For SrS (rock salt), the biaxial strain in the (001) plane is changed until the band gap is 3.890 eV, within 0.005 eV. All runs are done with G0W0@PBE in VASP. These calculations start from structures relaxed with a different method, PBEsol. Only the values -1.5, -0.75, 0, +0.75 and +1.5 % can be sampled in the calculations.

The starting point is 0 %. It gives 3.878 eV. The result is below the target. A single run cannot show the direction, so the next run is at +1.5 %. It gives 3.905 eV. The last two runs, joined by a straight line, point to about +0.67 %. At +0.75 %, the nearest available setting, the result is 3.892 eV. This meets the target of 3.890 eV within the tolerance. The search ends.